## Among films that contain strontium, one crystal with the wanted density of states near the Fermi level

Which of 15 films that contain strontium has a density of states near the Fermi level of 0.43 states/eV per atom, within 0.04 states/eV per atom? The density of states near the Fermi level is calculated with PBEsol in GPAW 26.7.0, one candidate at a time.

The table below lists the mean nearest-neighbour distance for each candidate, taken from earlier calculations.

```json
[
  {"candidate": "SrNi2GeAs(101)", "crystal structure": "–", "film": "8 Å, Ge at the surface", "mean nearest-neighbour distance (Å)": 2.423},
  {"candidate": "SrAlGa(11-20)", "crystal structure": "P-6m2", "film": "10.9 Å", "mean nearest-neighbour distance (Å)": 2.829},
  {"candidate": "SrCu2As2(100)", "crystal structure": "I4/mmm", "film": "8.3 Å", "mean nearest-neighbour distance (Å)": 2.518},
  {"candidate": "SrRu2As2(100)", "crystal structure": "I4/mmm", "film": "8.3 Å", "mean nearest-neighbour distance (Å)": 2.560},
  {"candidate": "SrAl2Si2(11-20)", "crystal structure": "P-3m1", "film": "6.3 Å", "mean nearest-neighbour distance (Å)": 2.609},
  {"candidate": "SrAl2Ga2(010)", "crystal structure": "Imm2", "film": "6.7 Å", "mean nearest-neighbour distance (Å)": 2.762},
  {"candidate": "SrHf5(110)", "crystal structure": "P2/m", "film": "8.3 Å", "mean nearest-neighbour distance (Å)": 2.945},
  {"candidate": "BaSr(010)", "crystal structure": "–", "film": "13 Å, Ba at the surface", "mean nearest-neighbour distance (Å)": 4.085},
  {"candidate": "SrAg2As2(100)", "crystal structure": "P4/nmm", "film": "4.4 Å", "mean nearest-neighbour distance (Å)": 2.664},
  {"candidate": "SrPtSi(001)", "crystal structure": "P2_13", "film": "12.9 Å", "mean nearest-neighbour distance (Å)": 2.579},
  {"candidate": "SrCo2Ge2(101)", "crystal structure": "I4/mmm", "film": "11.2 Å", "mean nearest-neighbour distance (Å)": 2.402},
  {"candidate": "SrZn2N2(110)", "crystal structure": "P2/m", "film": "5.1 Å", "mean nearest-neighbour distance (Å)": 2.033},
  {"candidate": "SrNi2SbAs(101)", "crystal structure": "–", "film": "8 Å, Sb at the surface", "mean nearest-neighbour distance (Å)": 2.472},
  {"candidate": "SrBi3(111)", "crystal structure": "Cu3Au type", "film": "11.5 Å", "mean nearest-neighbour distance (Å)": 3.384},
  {"candidate": "Sr2Mg(10-10)", "crystal structure": "–", "film": "11 Å, Mg at the surface", "mean nearest-neighbour distance (Å)": 3.673}
]
```

Earlier results for films that contain strontium show that those with a larger mean nearest-neighbour distance mostly have a higher density of states near the Fermi level. This guides the choice of candidates.

Starting with SrAg2As2(100), the result is 0.48 states/eV per atom. This is too high, so a crystal with a smaller mean nearest-neighbour distance is taken next: SrPtSi(001), whose mean nearest-neighbour distance is 2.579 Å. It gives 0.45 states/eV per atom. With the target at 0.43 states/eV per atom, this result is close enough, and the search concludes with this crystal.